For GaAgO2 (R-3m), I'm looking for the strain along [0001] under uniaxial stress that gives a band gap of 0.964 eV ± 0.008 eV, using r2SCAN in VASP 6.6.1. The runs are limited to the following settings: -0.8, 0, +0.8 and +1.6 %.

Run 1 at 0 % comes out at 1.069 eV. That's too high, and one run doesn't show which way to go, so the next is at -0.8 %. It gives 1.119 eV. The last two runs, joined by a straight line, hit the target at roughly +1.68 %. +1.6 % is the nearest setting I can use, and it gives 0.968 eV. This one is inside the tolerance, and the search ends with three runs.

For reference, these are all the runs from this search, in the order they were carried out.

\begin{tabular}{lr}
\hline
strain (\%) & band gap (eV) \\
\hline
0 & 1.069 \\
-0.8 & 1.119 \\
1.6 & 0.968 \\
\hline
\end{tabular}